This memo reports a search among 13 crystals of two elements for one with an effective electron mass of 0.351 mₑ, to within 0.020 mₑ. Candidates are calculated one after another with PBE using GPAW. Known values of the band gap, from earlier calculations, are as follows.

| candidate | band gap (eV) |
|---|---|
| K2Se (antifluorite) | 2.1 |
| BeTe (zinc blende) | 2.0 |
| Li3N (P6/mmm) | 1.0 |
| CdP2 (Pna2_1) | 1.4 |
| ZnSe (P3m1) | 1.2 |
| NiF2 (P4_2/mnm) | 1.3 |
| PbS (rock salt) | 0.4 |
| AlN (zinc blende) | 3.3 |
| SiO2 (I4/mmm) | 5.3 |
| Si13Ge3 (Pm) | 0.6 |
| Ta2O5 (C2/m) | 3.2 |
| Rb2Te (antifluorite) | 1.9 |
| SiO2 (P4_2/mnm) | 4.9 |

Guided by earlier results for crystals of two elements, where a larger band gap mostly came with a larger effective electron mass, the search picks candidates accordingly.

1. Run 1: ZnSe, with 0.093 mₑ.
2. With the result too low, the search moves to BeTe, whose band gap is 2.0 eV, a larger value. It yields 0.362 mₑ.

Since this crystal fits, the search stops after two runs.